Matching a wanted density within crystals that contain tantalum

Which of 13 crystals that contain tantalum has a density of 11.66 g/cm³, within 0.40 g/cm³? The density is computed one candidate at a time with LDA in SIESTA 5.4.2. Each candidate's mean atomic mass is known in advance:

| candidate | structure | mean atomic mass (u) |
|---|---|---|
| TaW3SeS7 | P3m1 | 86.32 |
| TaNb3As2P2 | Pmm2 | 83.93 |
| TaAl10Re | P312 | 53.08 |
| TaGe | Cmmm | 126.79 |
| TaN | WC type | 97.48 |
| Ta2Nb3As5 | R-3m | 101.52 |
| TaW3Te3Se5 | Pm | 125.84 |
| TaNbO4 | Pmmm | 56.31 |
| TaW3Mo2 | Cm | 154.06 |
| ZrHfTa2Si2 | Fmm2 | 114.63 |
| TaW3 | Pm-3n | 183.12 |
| Ti7TaC4 | R3m | 47.01 |
| Ta2O5 | Pmm2 | 63.13 |

Among crystals that contain tantalum, those with a higher mean atomic mass have mostly had a higher density in earlier results. That guides which candidate to try.

I started with TaW3Mo2. Its density comes out as 16.42 g/cm³. Too high. A lower mean atomic mass should help, so Ta2Nb3As5 (101.52 u) comes next and yields 9.56 g/cm³. A straight line through the last two results puts the target at a mean atomic mass of about 117.60 u. Closest among those left is ZrHfTa2Si2 (114.63 u), which gives 11.52 g/cm³. So this one matches 11.66 g/cm³, and the search ends here.